To find the strain along [110] under uniaxial stress that gives Ta2Al (P4_2/mnm) a transverse strain of -0.13 % within 0.03 %, I ran MACE-MPA-0 calculations in MACE. The setup allows runs at -1, -0.5, +0.5 and +1 % and at no other settings.

I started at -1 %, which gives 0.30 %.

The value so far is too high. Since a crystal that is stretched in one direction usually shrinks across it, the next run was +0.5 %, which gave -0.14 %. That is close enough to -0.13 %, so no further runs are needed.